Search among sheets that contain selenium for a specified effective hole mass

From a set of 9 sheets that contain selenium, a crystal with an effective hole mass of 2.272 mₑ (tolerance 0.080 mₑ) is sought. The calculations are carried out with PBE+D3(BJ) in VASP, for one candidate at a time.

Previous calculations give the following values of the band gap for the candidates.

```
candidate             form  band gap (eV)
Ga2Sb4Te3Se6  single layer          0.677
Pt2Sn2SeS7        2 layers          1.130
Ga2InSe2S         2 layers          1.432
ZrSeS             5 layers          0.428
In4TeSe2S         2 layers          1.022
Hf2SeS3           2 layers          0.766
W5Se4S6       single layer          1.816
ZrHf3Se7S         2 layers          0.399
PtSnSe3S          2 layers          0.713
```

Previous results for sheets that contain selenium suggest that the effective hole mass is mostly larger when the band gap is larger, and the candidates are chosen accordingly. Ga2Sb4Te3Se6 is taken as the starting candidate, and its effective hole mass is found to be 0.525 mₑ. With the value too low, Ga2InSe2S is chosen next for its larger band gap of 1.432 eV. The calculation returns 4.208 mₑ. Linear estimation from the two latest results points to a band gap near 1.035 eV. The remaining candidate closest to this is In4TeSe2S (1.022 eV), for which the result is 2.240 mₑ. The result is within the tolerance, and the search ends with this crystal.